### Dependence of the minimum direct gap of Ca3PbF8 (Cmmm) on biaxial strain in the (001) plane

Problem: find the biaxial strain in the (001) plane at which the minimum direct gap of Ca3PbF8 (Cmmm) reaches 6.563 eV within 0.010 eV. The minimum direct gap is calculated with HSE06@PBE in GPAW. The atomic positions and cell shapes come from an earlier relaxation with PBE. Only the settings -3, -1.5, 0, +1.5 and +3 % can be computed.

The search begins at −1.5 %, where the value obtained is 6.522 eV. Result below target, direction unknown. Second run at 0 %: 6.454 eV. The linear estimate based on the last two runs is −2.4 %. At −3 %, the nearest setting available, the result is 6.569 eV. The tolerance is met, and no further runs are needed. The search took three runs.